We look for the pressure that brings the Drude plasma energy of Ti (hcp) to 4.01 eV within 0.01 eV, using optB88-vdW in VASP. The set of possible settings consists of 0, 1.5, 3 and 4.5 GPa and nothing in between.

A first run at 0 GPa returns 3.89 eV.
The run at the extreme setting returns a value below the target. This leaves settings on one side only, and the next candidate there is 1.5 GPa. It yields 3.93 eV.
The linear estimate from the last two runs points to about 4.5 GPa. We run at 4.5 GPa, the closest available setting, and obtain 4.01 eV.
We accept this result, since it falls within the tolerance around the target 4.01 eV. The search ends after three runs.